Which of 9 crystals of space group Amm2 has a maximum zone-centre phonon frequency without LO shift of 227.52 cm⁻¹, within 10.00 cm⁻¹? Candidates are calculated one after another with PBE in GPAW. The table below lists the volume per atom of every candidate, as obtained in earlier calculations.

```
candidate  volume per atom (Å³)
Al4SbAs3                  25.14
SnPbO3                    14.24
Ba2AlAs                   34.25
TiTaGe2                   16.70
Ga3AlAs4                  23.88
GeSnO3                    13.76
Si3Ge4Sn                  23.89
ZrTiGe2O6                 13.78
PbTiO3                    13.06
```

The choice is guided by a trend seen in earlier results for crystals of space group Amm2: as the volume per atom rises, the maximum zone-centre phonon frequency without LO shift mostly falls.

For PbTiO3, the first candidate, the maximum zone-centre phonon frequency without LO shift comes out as 595.01 cm⁻¹. Since the value is too high, Al4SbAs3 is calculated next for its larger volume per atom of 25.14 Å³. The result is 364.46 cm⁻¹. From a straight line through the two latest results, a volume per atom of about 32.32 Å³ is expected. Of the remaining crystals, Ba2AlAs (34.25 Å³) is nearest, giving 231.74 cm⁻¹. The search among the crystals ends here, since this one fulfils the condition.